The question is at which biaxial strain in the (11-20) plane the density of Al4C3 (R-3m) reaches 2.83 g/cm³. A tolerance of 0.01 g/cm³ is allowed. Calculations with MACE-MPA-0+D3(BJ) in MACE answer it. The available settings are 0, +1.5, +3 and +4.5 %. No others can be used.

We start at +1.5 %. The result is 2.94 g/cm³. The value so far is too high. We know that stretching a crystal usually lowers its density. The next setting is therefore +4.5 %. It gives 2.83 g/cm³. This is close enough. The search is complete after two runs.